**The band gap of ZrMoO5 (I4mm) as a function of pressure**

The aim is to find, by calculation with rev-vdW-DF2 in VASP 6.6.1, the pressure for which the band gap of ZrMoO5 (I4mm) equals 1.05 eV within 0.02 eV. Before these calculations, all structures were relaxed with PBEsol. Calculations are available at 0, 4, 8 and 12 GPa and at no other settings.

At 4 GPa, the starting point, the result is 0.96 eV. The value falls short of the target, but one run alone does not reveal which way the setting should change. A second run at 0 GPa gives 0.90 eV. The last step went the wrong way, so the next run is placed on the other side, at 12 GPa. It gives 1.21 eV. At 8 GPa, between 4 GPa and 12 GPa, whose results enclose the target, the calculation gives 1.05 eV. Since this falls within the tolerance, the search is complete.